Which of these 10 crystals that contain cadmium has a formation energy of -1.330 eV/atom, within 0.050 eV/atom? I calculated the formation energy with PBEsol in VASP, one candidate at a time.

This table gives the mean atomic mass of each candidate, known before the search.

```
candidate    structure  mean atomic mass (u)
Zn5CdTeSeS4         Cm                    65
Cd5PbSe6         P-3m1                   104
Zn4CdCoAu2        R-3m                   103
CdCu2SiSe4      Pmn2_1                    73
CdCuAgSiTe4        I-4                   103
Zn3CdO4            R3m                    47
Mg2CdSnO4       P4/mmm                    43
BeCd4Te3Se2       Imm2                   100
Cd4HgTe5           I-4                   129
VCdBi2            R-3m                   145
```

I chose the next candidate using a trend from earlier results for crystals that contain cadmium: where the mean atomic mass is higher, the formation energy is mostly higher as well.

I began with Zn4CdCoAu2 and got -0.063 eV/atom. Above the target, so I went to a lower mean atomic mass. Zn3CdO4 (47 u) gives -1.332 eV/atom. With -1.332 eV/atom, Zn3CdO4 reaches the target of -1.330 eV/atom. I needed two runs.